For BN (wurtzite), we want a transverse strain of 0.237 % (within 0.020 %) and ask which strain along [1-100] under uniaxial stress gives it. Calculations with revPBE in Quantum ESPRESSO were used to find out. Our choice was restricted to the settings we could actually run, which were -2.4, -1.2, +1.2 and +2.4 %.

We started at +1.2 % and got -0.104 %.

So far the value is too low. We know that a crystal that is stretched in one direction usually shrinks across it, so the next step was -2.4 %, which gave 0.236 %.

That lies within the tolerance of the target, so no more runs are needed.